Using AM05 in SIESTA, we search for the share of P replaced by As at which Mg2PBr (P-6m2) has a band gap of 0.51 eV, to within 0.01 eV. Calculations are available only at 0, 33.3, 66.7 and 100 %.

At 33.3 %, the first calculation yields 0.65 eV. The result lies above the target. To establish the direction, a second run at 100 % is needed, and it gives 0.50 eV. This meets the target: at 100 %, the value is 0.50 eV.